We want to know at which share of N replaced by As the lattice parameter a of AlN (wurtzite) comes to 3.0850 Å, allowing a deviation of 0.0400 Å. Calculations with r2SCAN in VASP give the answer. The runs can only be made at the following settings: 0, 16.7, 66.7, 83.3 and 100 %.

As a starting point, we take 66.7 %. The result is 3.7013 Å.
The result lies too high. One point alone does not show the trend, so we add a run at 100 %, which yields 4.0047 Å.
The last step went the wrong way. So the next run is on the other side, at 16.7 %, and gives 3.2528 Å.
The last step went the right way but not far enough. The next run goes further, to 0 %, and gives 3.1049 Å.
This is within the tolerance, so the search ends after four runs.